## Memo: ionisation energy requirement and candidate selection among films with (0001) faces

This memo reports a search among 10 films with (0001) faces for one with an ionisation energy of 8.396 eV, to within 0.200 eV. Candidates are calculated one after another with HSE06 using VASP 6.6.1. Prior to the calculations, each structure was relaxed with PBEsol.

Earlier calculations give the band gap for every candidate, as listed below.

| candidate | crystal structure | film | band gap (eV) |
|---|---|---|---|
| In2O3(0001) | R-3c | 4.8 Å | 2.644 |
| Ba9GaIn2N9(0001) | – | 8 Å, In at the surface | 1.423 |
| SiO2(0001) | P3_221 | 9.1 Å | 5.368 |
| GeO2(0001) | P3_221 | 5.7 Å | 3.515 |
| Ge15Sb2N18(0001) | – | 8 Å, Sb at the surface | 1.340 |
| SnO2(0001) | P3_221 | 6.3 Å | 2.937 |
| Al2O3(0001) | R-3c | 6.5 Å | 6.757 |
| Ba9Al2GaN9(0001) | – | 8 Å, Al at the surface | 1.408 |
| LaCl3(0001) | P6_3/m | 6.5 Å | 5.433 |
| Al3InO6(0001) | – | 9 Å, In at the surface | 3.454 |

Guided by earlier results for films with (0001) faces, where a larger band gap mostly came with a higher ionisation energy, the search picks candidates accordingly.

Starting with LaCl3(0001) gives an ionisation energy of 7.675 eV. Next, Al2O3(0001), picked for its larger band gap of 6.757 eV because the last value was too low. It returns 8.361 eV. Target of 8.396 eV met. This crystal is the one the search was after.